For AlH3 (R-3c), the pressure is to be found at which the transverse speed of sound equals 5.787 km/s to within 0.020 km/s. The question is answered by calculations with PBEsol, using Quantum ESPRESSO. No settings other than 0, 1.5, 3, 4.5 and 6 GPa were considered in the calculations.

A first run is made at 0 GPa. It gives 5.518 km/s. A value that was too low was obtained in the first run, which used one of the two extreme settings. The remaining candidates all lay on one side, and 1.5 GPa was taken next. The result was 5.617 km/s. The target is estimated at about 4.1 GPa by a straight line through the two latest runs. The nearest setting that can be used is 4.5 GPa, and it gives 5.774 km/s. The deviation from the target is within the tolerance. The search was therefore closed.